This search targets a volume per atom of 13.423 Å³, within 0.006 Å³, for Nb4CN (P2_1/m). The variable is the share of Nb replaced by Ta, and PBEsol calculations in the unnamed plane-wave code supply each value. Runs are available at 0, 12.5, 62.5, 87.5 and 100 % and at no other settings.

Starting at 0 %, we find 13.629 Å³. With the first run at the edge of the range and its value too high, every remaining candidate lies on one side. The search turns to 62.5 % and obtains 13.489 Å³. From the last two runs, a linear estimate gives about 92 %. The nearest setting we can use is 87.5 %, which yields 13.435 Å³. We continue in the same direction to 100 %, since the last step did not go far enough. It gives 13.406 Å³. Neither 87.5 % nor 100 % brings the result within the tolerance, although the target of 13.423 Å³ lies between their values. The search therefore reports 87.5 % as the closest, with 13.435 Å³, and estimates from a straight line between the two that the target lies at about 93 %.